The task is to find the strain along [11-20] under uniaxial stress that brings the Fermi velocity of LiAg (P3m1) to 10.119 ×10⁵ m/s within 0.006 ×10⁵ m/s. I use SCAN in VASP 6.6.1 for each run. All structures were first relaxed with PBE, and I used them as they were. I can only carry out calculations at 0, +1, +2 and +3 % and at no other setting.

A first run at +2 % yields 10.036 ×10⁵ m/s. The result falls short of the target. I do not yet know the direction, so I try +1 % next, giving 10.075 ×10⁵ m/s.

The straight line through the last two runs crosses the target at about −0.1 %. I therefore calculate at 0 %, the nearest setting, which yields 10.119 ×10⁵ m/s. The result lies within the tolerance, and I end the search.